MACE-MPA-0+D3(BJ) calculations in MACE are used to find at which biaxial strain in the (001) plane the mean nearest-neighbour distance of YSc2N3 (C2/m) equals 2.273 Å, within 0.001 Å. The accessible settings are limited to 0, +0.5, +1 and +1.5 %, and no intermediate values can be run.

The search starts at +1 %, which gives 2.284 Å. Physically, stretching a crystal usually moves its atoms apart. The value so far being too high, the next run uses +0.5 % and produces 2.279 Å. A straight line through the last two runs reaches the target at about -0.10 %. The nearest available setting is 0 %, which gives 2.273 Å. This is within the tolerance of the target, and the search ends.

The table below gives every run from this study in the order it was carried out.

| strain (%) | mean nearest-neighbour distance (Å) |
|---|---|
| 1 | 2.284 |
| 0.5 | 2.279 |
| 0 | 2.273 |